For SiC (zinc blende), we look for the share of C replaced by Ge at which the volume per atom comes to 12.3 Å³, within 0.6 Å³. Each run is a calculation with PBEsol in GPAW. Calculations are available only at the following settings: 0, 25, 50, 75 and 100 %.

Our starting point is 100 %, which gives 21.5 Å³. Since the first run already sat at one end of the range of settings and its value was too high, the remaining candidates all lie on one side of it. Of these, 50 % comes next, and it gives 15.0 Å³. If we draw a straight line through the last two results, it meets the target near 29 %. We run at 25 %, the closest setting available, and obtain 12.7 Å³. The result lies within the tolerance, so no further runs are needed.